For AgCl (rock salt), runs with PBE in VASP search for the biaxial strain in the (110) plane that brings the density to 5.486 g/cm³, within 0.008 g/cm³. At settings other than -3, -1.5, 0, +1.5 and +3 %, no runs can be done.

At 0 %, the first run gives 5.404 g/cm³. The value so far is too low. Since stretching a crystal usually lowers its density, the next run moves to -3 %, which gives 5.481 g/cm³. This falls within the tolerance, so the search for 5.486 g/cm³ ends with two runs.